Which of the crystals that contain sulfur has the wanted density

Among 14 crystals that contain sulfur, which one has a density of 5.610 g/cm³, within 0.100 g/cm³? rev-vdW-DF2 calculations in Quantum ESPRESSO are run for one candidate at a time.

Known mean atomic mass for each candidate:

```
candidate     structure  mean atomic mass (u)
Al3AsSeS2            Cm                  42.7
AlSiPS             P3m1                  29.5
Sn4Se3S            Pmm2                  93.0
PdPtS4             P2/m                  71.6
Cu2WSe2S2            P2                  76.1
InBi3S6             R3m                  93.4
ZnGeS2             P4mm                  50.5
MoSn2S6             R-3                  58.4
Zr3Hf2Se3S7        P3m1                  72.8
WMoTe3S            P3m1                 115.8
GeSb2S4             R3m                  63.5
MoTeS              P3m1                  85.2
Sn4Te2Se3S2O         Pm                  87.3
Al2CuSnS5          P3m1                  44.1
```

In earlier data on crystals that contain sulfur, candidates whose mean atomic mass is higher mostly also have a density that is higher. The next pick relies on this. The first candidate is ZnGeS2. Its density is 4.013 g/cm³. The result is below the target. Cu2WSe2S2 has a higher mean atomic mass (76.1 u) and is tried next. It gives 5.564 g/cm³. This is the crystal searched for. The search ends.